**Setting biaxial strain in the (001) plane to obtain a target minimum direct gap for GaAs (zinc blende)**

For GaAs (zinc blende), the biaxial strain in the (001) plane was sought at which the minimum direct gap equalled 1.36 eV to within 0.01 eV. The runs used G0W0@PBE in VASP. Before these calculations, the structures had been relaxed with PBEsol. Only the settings -3, -2, -1 and 0 % were available for the runs.

Starting at 0 %, the calculated value was 1.34 eV. A value that was too low came from the first run, which had used the setting at the end of the range. The search therefore continued with −1 % on the only side left, and this run gave 1.40 eV. The target of 1.36 eV fell between the results of −1 % and 0 %, two neighbouring settings, and neither result was within the tolerance. The search therefore ended without a match. Of the two, 0 % came closest, with 1.34 eV. Interpolating linearly between the two results gave an estimate of about −0.3 % for the target.